The aim is to find the biaxial strain in the (001) plane at which Mg2GeO4 (spinel) has a lattice thermal conductivity at 300 K of 27.8 W/(m K), within 0.6 W/(m K). The lattice thermal conductivity at 300 K is calculated with PBEsol in VASP. Calculations are available only at 0, +0.75, +1.5 and +2.25 %.

The first run, at +0.75 %, gives 29.3 W/(m K). This exceeds the target. A second run at +2.25 % is needed to find the direction, and it gives 23.6 W/(m K).

Since the results at +0.75 % and +2.25 % bracket the target, a run at +1.5 % follows. It gives 26.5 W/(m K). Since 27.8 W/(m K) falls between the results for the neighbouring settings +0.75 % and +1.5 %, and neither result is within the tolerance, no setting is accepted. The closest is +1.5 %, with 26.5 W/(m K). A straight line through both results meets the target at about +1.15 %.